We look for the pressure at which MgZn2Ag (Heusler) has a maximum zone-centre phonon frequency without LO shift of 305.7 cm⁻¹. A difference of 3.0 cm⁻¹ is allowed. The runs use PET-MAD-S 1.6 in UPET 0.3.1. The choice is limited to 0, 4, 8 and 12 GPa. A run at a setting in between is not possible.

The first setting is 8 GPa. It gives 290.5 cm⁻¹. The value is too low. We do not yet know the direction, so a second run is made at 12 GPa. The result is 306.2 cm⁻¹. This is close enough to 305.7 cm⁻¹. The search ends after two runs.